# Which of the crystals that contain oxygen comes closest to a target elastic constant C11

The question is which of 14 crystals that contain oxygen has an elastic constant C11 of 257 GPa, within 10 GPa. The elastic constant C11 is calculated with MACE-MPA-0 in MACE, one candidate at a time.

For each candidate, the formation energy is available from earlier calculations:

| candidate | structure | formation energy (eV/atom) |
|---|---|---|
| Ca3ZnO | Pm-3m | -1.2775 |
| Ba4Hf5PbO15 | P4/mmm | -3.3623 |
| LaYTi2O6 | Fm-3m | -3.2348 |
| Y2ScAlO6 | P4/mmm | -3.2348 |
| Zn2CdSnO4 | P3m1 | -1.2929 |
| Lu2YSc3O9 | P3m1 | -3.6329 |
| KNbSO2 | P4mm | -2.0374 |
| MgZrO3 | R-3 | -3.2052 |
| Zn2GaIn3O8 | R-3m | -1.7124 |
| ScAsO4 | I4_1/amd | -2.3962 |
| AuPO2 | R-3m | -0.4451 |
| ScTaGeO | P-6m2 | -1.3646 |
| Ce2CuO4 | I4/mmm | -2.8363 |
| Cs3NbO8 | I-42m | -1.5368 |

The choice is guided by a trend seen in earlier results for crystals that contain oxygen: a higher formation energy mostly goes with a lower elastic constant C11. For Ca3ZnO, the first candidate, the calculation gives 66 GPa. The value falls short, so the choice falls on LaYTi2O6, which has a lower formation energy of -3.2348 eV/atom. It gives 366 GPa. The last two results, joined by a straight line, reach the target at a formation energy of about -2.5236 eV/atom. So next is ScAsO4, with -2.3962 eV/atom, giving 221 GPa. From a linear estimate, the target should be near a formation energy of -2.6044 eV/atom. Among the remaining crystals, Ce2CuO4 (-2.8363 eV/atom) is closest and gives 245 GPa. Based on a straight line through the previous two results, a formation energy of about -3.0564 eV/atom should do it. That makes MgZrO3 (-3.2052 eV/atom) the best choice left, and it gives 262 GPa. It falls within the tolerance, so the crystal has been found.